**Choosing among crystals that contain molybdenum by density**

This example searches among 11 crystals that contain molybdenum. The goal is a density of 10.66 g/cm³, within 0.30 g/cm³. Each run calculates one candidate with PET-MAD-S 1.6 in UPET 0.3.1. The mean atomic mass of each candidate is already known. It is listed below.

```
candidate,structure,mean atomic mass (u)
WMoSb2,P-6m2,130.83
NbMo,CsCl type,94.43
Zr2WMo3N6,Cm,61.52
Ba2CaMoO6,Fm-3m,50.67
WMo,R-3m,139.90
TaMoN2,P-3m1,76.23
TiMo2,I4/mmm,79.92
YInMoSiS8,I-4m2,48.69
HfVMoSi6,P2,54.88
W3Mo,Cmmm,161.87
MoSiGe,Cmmm,65.55
```

To choose, we look at earlier results for crystals that contain molybdenum. There, a higher density mostly goes with a higher mean atomic mass.

1. For TiMo2, the first candidate, we get 8.31 g/cm³.
2. This is too low. So we pick a crystal with a higher mean atomic mass: NbMo, with 94.43 u. It gives 9.30 g/cm³.
3. Too low. We move to a higher mean atomic mass and choose WMo (139.90 u). This gives 14.27 g/cm³.
4. The value is above the target. The next candidate should have a lower mean atomic mass. We take WMoSb2, whose mean atomic mass is 130.83 u. The result is 11.03 g/cm³.

Summary of the search. Lower bound on the mean atomic mass: 94.43 u. Upper bound: 130.83 u. Both bounds follow from the results so far and the search rule. Untried candidates in this range: none. Closest result: WMoSb2, with 11.03 g/cm³.